# Determination of the strain along [110] under uniaxial stress that sets the transverse strain of MgO (rock salt)

This search looks for the strain along [110] under uniaxial stress that gives MgO (rock salt) a transverse strain of -0.25 %, allowing 0.03 %. All runs are done in VASP 6.6.1 with PBE. For this search, runs are limited to -1.5, -0.75, +0.75 and +1.5 %.

The first run, at -1.5 %, gives 0.27 %. The current value is too high. Since a crystal that is stretched in one direction usually shrinks across it, the next run moves to -0.75 %, which gives 0.13 %. By a linear estimate through the last two points, the target lies at about +1.29 %. The next run uses +1.5 % and yields -0.26 %. That lies within the tolerance, so no further run is needed. Total: three runs.